**The elastic constant C33 as a selection criterion for crystals that contain magnesium**

The task is to find, among 10 crystals that contain magnesium, one with an elastic constant C33 of 224.77 GPa ± 6.00 GPa. Candidates are calculated one after another with SevenNet-0 in SevenNet.

Before the search starts, the volume per atom of the candidates is already available from earlier calculations. The values are collected here.

```
candidate          volume per atom (Å³)
Mg5Cu2O7 (I4/mmm)                   9.6
MgZn5O6 (R3)                       12.4
MgZnSi2O6 (R3)                      9.2
MgCu2SeS2 (P3m1)                   20.5
Mg6TeSeS4 (P3m1)                   25.4
Li2MgPbP2O8 (P-3)                  11.2
Mg2ZrTiO6 (R3)                     11.2
Mg7HgTe2S6 (P3m1)                  26.2
MgCdNF (P3m1)                      15.8
MgHgS2 (R-3m)                      24.8
```

Among crystals that contain magnesium, a larger volume per atom has mostly gone together with a lower elastic constant C33 in earlier results. The search uses this as a guide.

1. The first candidate is MgZnSi2O6, with an elastic constant C33 of 282.77 GPa.
2. The result lies above the target, which points to a larger volume per atom. The next candidate is MgCdNF, with 15.8 Å³, and it gives 110.28 GPa.
3. The value is too low, so the search turns to a smaller volume per atom: Mg5Cu2O7, at 9.6 Å³, gives 222.99 GPa.

This value satisfies the tolerance, and the search among the crystals stops with this one.